Finding the strain along [0001] under uniaxial stress that gives GaN (wurtzite) a chosen maximum zone-centre phonon frequency without LO shift

For GaN (wurtzite), I searched for the strain along [0001] under uniaxial stress that gives a maximum zone-centre phonon frequency without LO shift of 689 cm⁻¹ within 1 cm⁻¹, using calculations with PBEsol in Quantum ESPRESSO. I could only run the calculations at -1.5, -1, -0.5 and 0 %.

At 0 %, where I began, the value came out as 681 cm⁻¹. The starting setting was already at the limit of the range, and the value was too low, so only one direction was left to search. The run with −0.5 % gave 685 cm⁻¹.

A straight line through the last two runs reaches the target at about −1.00 %. The nearest setting I could use was −1 %, and it gave 689 cm⁻¹. Since this lies within the tolerance, I took it as the final result and stopped.

Here are all the runs described above, in the order in which I carried them out.

| strain (%) | max. phonon at Γ, no LO shift (cm⁻¹) |
|---|---|
| 0 | 681 |
| −0.5 | 685 |
| −1 | 689 |